# Looking through crystals of space group R3 for a given formation energy

Out of 12 crystals of space group R3, we look for one with a formation energy of -0.6664 eV/atom, within 0.0900 eV/atom, and compute the formation energy one candidate at a time with PBEsol in the unnamed plane-wave code.

From earlier calculations we already have the mean nearest-neighbour distance of each candidate, and we put them in a table.

```
candidate      mean nearest-neighbour distance (Å)
Li2TaNbSe6                                  2.4807
SrGaSb                                      2.8188
MgZnGe2O6                                   1.9027
MgZnGeSnO6                                  1.9509
GdGa3O6                                     1.9705
LiMn2FeO6                                   1.8679
FeIr3Sn4                                    2.6718
Ti3Ag2P6TeO24                               1.6389
AlGaIn2Se6                                  2.5841
Ir3RuSn4                                    2.7060
TiV3O6                                      1.9501
AlIn3O6                                     1.9956
```

For crystals of space group R3, earlier results tell us something useful: when the mean nearest-neighbour distance is larger, the formation energy is mostly higher too. So we let the mean nearest-neighbour distance steer the search.

Our first calculation, for MgZnGeSnO6, gives a formation energy of -1.8980 eV/atom.

Too low. We move to a larger mean nearest-neighbour distance and take Li2TaNbSe6, whose mean nearest-neighbour distance is 2.4807 Å. It gives -0.7671 eV/atom.

The linear estimate from our last two results points to a mean nearest-neighbour distance of about 2.5279 Å. We take AlGaIn2Se6, nearest at 2.5841 Å, and get -0.5281 eV/atom.

Look at what the three runs give us. Together with the search rule, they say the crystal we want has a mean nearest-neighbour distance between 2.4807 Å and 2.5841 Å, with -0.6664 eV/atom as the aim. No candidate we have not tried yet lands in that range, so the search stops here. The nearest value belongs to Li2TaNbSe6, at -0.7671 eV/atom.